We want the pressure at which Al2Au2C3 (R3m) has a density of 8.504 g/cm³. A deviation of up to 0.020 g/cm³ is acceptable. The calculations use PET-OMat-S in UPET. The allowed settings are 0, 1.5, 3 and 4.5 GPa, and no others.

At 4.5 GPa, the calculation gives 8.712 g/cm³. The value so far is too high. We know that pressure raises the density. This tells us which side to search. The next setting is 3 GPa, and it gives 8.617 g/cm³. A straight line through the last two runs reaches the target at about 1.2 GPa. The nearest available setting is 1.5 GPa. It gives 8.516 g/cm³. That is close enough to 8.504 g/cm³. No further run is needed.